**Progress report: thickness of a film with (0001) faces and the density of states near the Fermi level of Hf (hcp)**

For Hf (hcp), I want to know at which thickness of a film with (0001) faces the density of states near the Fermi level equals 1.13 states/eV per atom to within 0.04 states/eV per atom. I run VASP 6.6.1 with r2SCAN at a series of settings to find out. I have set up calculations at 7.5, 10, 12.5 and 15 Å only. Settings between these values are not possible.

At 10 Å I get 1.23 states/eV per atom. The value is above the target, and with a single point I cannot tell which way to move. I tried 12.5 Å next and got 1.10 states/eV per atom. This is within the tolerance, so I stopped the search after two runs.